Using ABINIT 10.8.3 and PBEsol, the volume per atom of 11 crystals of space group R-3m is calculated one candidate at a time until a value of 8.8 Å³ within 0.7 Å³ is found. Known values of mean atomic mass for all candidates are given in the following table.

```
candidate  mean atomic mass (u)
HfSiO4                    45.10
AlCu                      45.26
Hf3Ge3N8                  61.82
CaSi2                     32.08
Cs2BrCl                   95.29
InP3                      51.94
AuSn2                    144.80
Zr3TiS8                   48.17
SiSn                      73.40
MgPbSe2                   97.36
ScZrH4                    23.37
```

Earlier results for crystals of space group R-3m show that those with a higher mean atomic mass mostly have a larger volume per atom. For crystals of space group R-3m, this is used to guide the choice. The first candidate is CaSi2, with a calculated volume per atom of 21.2 Å³. As the last value lies above the target, ScZrH4, with a lower mean atomic mass of 23.37 u, follows. It yields 8.9 Å³. This crystal is therefore the one sought, and the search ends after two runs.